The question here is which of 13 crystals that contain sodium has a formation energy of -0.60 eV/atom, to within 0.08 eV/atom. We calculate the formation energy for one candidate at a time with PBE in VASP 6.6.1.

From previous calculations, the mean nearest-neighbour distance of each candidate is as follows.

| candidate | mean nearest-neighbour distance (Å) |
|---|---|
| K3Na2Br5 (I4/mmm) | 3.16 |
| NaAgSe (I4/mmm) | 2.62 |
| NaLiS2 (P-6m2) | 2.47 |
| NaLuZr2O6 (Fm-3m) | 2.23 |
| Na2La2SeO3 (Imm2) | 2.44 |
| NaNbO2 (P3m1) | 2.17 |
| NaLiTiCoO4 (Cm) | 2.04 |
| NaLiTaNbO6 (R3) | 1.98 |
| Na3LiCl4 (P-43m) | 2.53 |
| NaSb (zinc blende) | 3.03 |
| Na2VNiO4 (C2/m) | 2.07 |
| Na2TaNbO6 (R3) | 2.03 |
| NaSbSe2 (P2/c) | 2.73 |

In earlier work on crystals that contain sodium, the formation energy has generally been higher where the mean nearest-neighbour distance is larger, so we pick candidates with that in mind.

We start with Na2VNiO4, which gives -1.70 eV/atom.

This is below the target, so we move to a crystal with a larger mean nearest-neighbour distance, namely NaLiS2 (2.47 Å), which gives -0.85 eV/atom.

From a straight line through the last two results, the mean nearest-neighbour distance we want is about 2.59 Å. The nearest remaining candidate is NaAgSe (2.62 Å), giving -0.59 eV/atom.

That matches the target of -0.60 eV/atom, and the search stops after three runs.